## Shear modulus across crystals that contain gallium

The question is which of 8 crystals that contain gallium has a shear modulus of 19.8 GPa, within 0.8 GPa. I calculated the shear modulus for one candidate at a time, with RPBE in SIESTA. I looked up the formation energy for each candidate in earlier calculations. The table below lists them.

```
candidate           formation energy (eV/atom)
GaAs (wurtzite)                          -0.37
Li3GaIn (R3m)                            -0.29
ScGaCu2O4 (P-3m1)                        -1.78
GaInCu2O4 (P-3m1)                        -1.11
GaAs (rock salt)                         -0.03
GaAs (zinc blende)                       -0.38
AlGaInP3 (P3m1)                          -0.41
Sc3GaC (Pm-3m)                           -0.71
```

Earlier results for crystals that contain gallium show that those with a higher formation energy mostly have a lower shear modulus. I used that to choose among the candidates.

1. GaAs (zinc blende) came first. Its shear modulus is 40.5 GPa.
2. Too high, so I picked GaAs (rock salt), whose formation energy is higher at -0.03 eV/atom. Its result is 19.7 GPa.

That matches the target of 19.8 GPa. The search ends with this crystal, after two runs.